# Biaxial strain in the (001) plane as a means of setting the maximum zone-centre phonon frequency without LO shift of Yb2Ti2O7 (Fd-3m)

At which biaxial strain in the (001) plane does the maximum zone-centre phonon frequency without LO shift of Yb2Ti2O7 (Fd-3m) come to 761 cm⁻¹, within 1 cm⁻¹? This question is addressed by PBEsol calculations performed with VASP. Runs are available exclusively at 0, +1.5, +3 and +4.5 %, and no intermediate settings were examined.

Starting at 0 %, we obtain 790 cm⁻¹. With the extreme setting yielding an excessive value in the first run, the remaining candidates all lie on a single side. The subsequent calculation at +3 % returns 772 cm⁻¹.

A linear estimate based on the last two runs places the target near +4.8 %. The closest setting available is +4.5 %, which yields 761 cm⁻¹. The result agrees with 761 cm⁻¹ to within the tolerance, so the search ends here, after three runs in total.